Finding the biaxial strain in its plane that gives SnSb2Te4 (single layer) a chosen mean nearest-neighbour distance

This entry seeks the biaxial strain in its plane at which SnSb2Te4 (single layer) has a mean nearest-neighbour distance of 3.042 Å. A deviation of 0.001 Å is accepted. The runs use PBEsol in GPAW. Each run must use one of the settings -1, 0, +1 and +2 %.

The search starts at 0 %. The value there is 3.032 Å.

It is known that stretching a crystal usually moves its atoms apart. The value reached so far is too low. The next run therefore uses +1 %. Its result is 3.042 Å. The result at +1 % is 3.042 Å. This satisfies the target of 3.042 Å. The search took two runs.